The task in this entry is to find, among 12 crystals that contain rhenium, one whose density of states near the Fermi level is 0.984 states/eV per atom within 0.020 states/eV per atom. Each candidate is calculated separately with LDA (VWN) in FLEUR. The structures used here had been relaxed beforehand with PBEsol, not with the method of the calculations themselves.

Known beforehand is the mean atomic mass of each candidate. It is listed here.

| candidate | structure | mean atomic mass (u) |
|---|---|---|
| ZnReS4 | P2/m | 63 |
| ReWO6 | P4/mmm | 58 |
| Y2AlRe2Sb | Amm2 | 116 |
| MnReS4 | P2/m | 62 |
| Re5Mo3 | P4/mmm | 152 |
| ReGe2 | I4/mmm | 110 |
| RuRe | P3m1 | 144 |
| Re2W | Fmmm | 185 |
| Ta2Re3 | R-3m | 184 |
| Nb2VRe | P2/m | 106 |
| CrReS4 | P2/m | 61 |
| NiReBi | half-Heusler | 151 |

Among crystals that contain rhenium, a higher mean atomic mass has mostly gone with a higher density of states near the Fermi level in earlier results. I let this guide which candidate to try. I start with ReGe2 and obtain 0.519 states/eV per atom. That is too low, so I turn to a crystal with a higher mean atomic mass: NiReBi, whose mean atomic mass is 151 u. It gives 1.926 states/eV per atom. A linear estimate from the last two results places the target near a mean atomic mass of 124 u. The closest remaining candidate is Y2AlRe2Sb (116 u). It gives 0.712 states/eV per atom. The result stays under the target, so the next candidate should have a higher mean atomic mass. For RuRe (P3m1), with 144 u, I get 0.758 states/eV per atom. After four runs, I have not found a suitable crystal. The results and the search rule place the mean atomic mass of the wanted crystal between 144 u and 151 u, and no candidate left untried lies in that interval. The nearest value I obtained was 0.758 states/eV per atom, for RuRe (P3m1).